The task is to find the biaxial strain in the (100) plane at which Mg6ZnO7 (C2/m) has a volume per atom of 9.610 Å³, to within 0.010 Å³. The answer is sought through SevenNet-l3i5 calculations in SevenNet 0.13.0. Runs can be performed only at -1, -0.5, 0, +0.5 and +1 %.

The search begins at 0 %, which gives 9.720 Å³. The search has so far produced a value that is too high. Because stretching a crystal usually gives it more volume, it proceeds to -1 %, where the result is 9.576 Å³. Since the results at -1 % and 0 % bracket the target, -0.5 %, which lies between the two, is tried next and gives 9.648 Å³. Between the adjacent settings -1 % and -0.5 % the result passes through the target of 9.610 Å³, but neither value is within the tolerance. The best available is -1 %, at 9.576 Å³. By linear interpolation the target would be reached at about -0.76 %.